To identify which of 9 crystals of space group Cm had a band gap of 0.81 eV within 0.05 eV, the candidates were calculated individually with WC in GPAW 26.7.0. Before these calculations, the structures were relaxed with PBE.

The candidates are listed below together with their mean atomic mass, which was known in advance.

```
candidate	mean atomic mass (u)
InAlN2	42
Si4GeC5	25
GaIn2As3	87
HfTi2VO8	38
ScFeBi2O6	61
K2Na3Ag3Se4	66
AlGa2InP4	51
In4As2PN	82
GeSn3C6	50
```

The choice of candidates was guided by earlier results for crystals of space group Cm, in which the band gap was mostly smaller where the mean atomic mass was higher.

Starting with GeSn3C6, the calculation gave 0.00 eV. To raise the result, a candidate with a lower mean atomic mass was selected, namely Si4GeC5 (25 u). It gave 1.34 eV. A linear estimate based on the last two results gave a mean atomic mass of about 35 u. The candidate HfTi2VO8, with 38 u, was closest and resulted in 0.46 eV. The search ended without a match. The results so far, together with the rule that guided the search, placed the mean atomic mass of the wanted crystal between 25 u and 38 u, but none of the untried candidates had a mean atomic mass in that range. The closest result was that of HfTi2VO8, at 0.46 eV.